## Search over pressure for a wanted minimum direct gap of NaCoO2 (R-3m)

Which pressure gives NaCoO2 (R-3m) a minimum direct gap of 1.992 eV within 0.020 eV? Runs with G0W0@PBE in VASP 6.6.1 answer this. Structures were relaxed beforehand with PBE. The available settings are limited to 0, 5, 10, 15 and 20 GPa.

First run at 0 GPa gives 1.796 eV. The first run used the extreme setting, and its value was too low, so only settings on one side remain. Next is 5 GPa, giving 1.939 eV. Moving further the same way, to 15 GPa, gives 2.124 eV. A straight line through the last two results points to about 7.9 GPa. The nearest setting, 10 GPa, gives 1.998 eV. The search is complete after four runs, as this result lies within tolerance.